The task is to find the strain along [001] under uniaxial stress at which ScGaO3 (Pnma) has a minimum direct gap of 4.031 eV, within 0.009 eV. The calculations use LDA (VWN) in FLEUR. The crystal structures used here were relaxed beforehand with PBE. Runs are possible only at -1.5, -0.75, 0, +0.75 and +1.5 %.

At 0 %, the first calculation gives 3.990 eV. The result lies below the target. The direction is not yet known from a single run. A second run at +0.75 % gives 3.943 eV. The linear estimate from the last two runs is about −0.65 %. The next run uses the nearest available setting, −0.75 %, and gives 4.034 eV. This meets the target of 4.031 eV. The search took three runs.